Which of 12 sulfur-doped crystals that contain phosphorus has a maximum gap near the Fermi level of 1.33 eV, within 0.04 eV? To answer this, we calculate the maximum gap near the Fermi level of one candidate after another with PBE in VASP. Earlier work has established the distance to the site's neighbours of all candidates. The values are as follows.

| candidate | crystal structure | defect | mean distance to neighbours (Å) |
|---|---|---|---|
| BaCd2P2 | P-3m1 | S-doped, cell of 30 atoms | 2.858 |
| GaP | zinc blende | S-doped, cell of 32 atoms | 2.477 |
| Mg2PCl | R3m | S-doped, cell of 28 atoms | 2.498 |
| Al5Sb2As2P | Cm | S-doped, cell of 30 atoms | 2.501 |
| Al3GaSb2P2 | P-4m2 | S-doped, cell of 32 atoms | 2.491 |
| Sr2ZnP2 | Ibam | S-doped, cell of 30 atoms | 2.743 |
| Al4GaAsP4 | Cm | S-doped, cell of 30 atoms | 2.449 |
| GaAlP2 | P-4m2 | S-doped, cell of 32 atoms | 2.468 |
| Ga2AsP | P3m1 | S-doped, cell of 36 atoms | 2.510 |
| Ga4As3P | P-43m | S-doped, cell of 32 atoms | 2.517 |
| Al2AsP | R3m | S-doped, cell of 28 atoms | 2.445 |
| Zn2PI | – | S-doped, sheet, cell of 36 atoms | 2.448 |

Since earlier results for sulfur-doped crystals that contain phosphorus show that a larger distance to the site's neighbours mostly accompanies a smaller maximum gap near the Fermi level, we let the distance to the site's neighbours guide the choice.

For S-doped Al3GaSb2P2, the first candidate, the maximum gap near the Fermi level is found to be 0.56 eV. The value lies below the target, which points to a crystal with a smaller distance to the site's neighbours. For S-doped Al2AsP, with 2.445 Å, the result is 1.52 eV. A linear estimate from the last two results places the target near a distance to the site's neighbours of 2.454 Å. The closest remaining candidate is S-doped Al4GaAsP4, with 2.449 Å. It yields 1.47 eV. This is too high, so a crystal with a larger distance to the site's neighbours is taken next: S-doped GaP, with a distance to the site's neighbours of 2.477 Å. It gives 1.34 eV. The result matches the target of 1.33 eV within the tolerance, so this is the crystal we were looking for.